Target: an in-plane stress of -3.490 GPa for ZrSnSe2S2 (P3m1), within 0.300 GPa. Setting to vary: biaxial strain in the (0001) plane. Each value is calculated with rev-vdW-DF2 in VASP 6.6.1. The setting is limited to a fixed set. It can take -2.4, -1.2, +1.2 and +2.4 %, and nothing in between.

At -1.2 %, the first run gives -1.740 GPa. So far the value is too high. Physics helps here: more stretching needs more tensile stress. The next run therefore uses -2.4 % and gives -3.659 GPa.

This meets the target of -3.490 GPa. The search took two runs. Interpolated between runs: -3.490 GPa at about -2.29 %.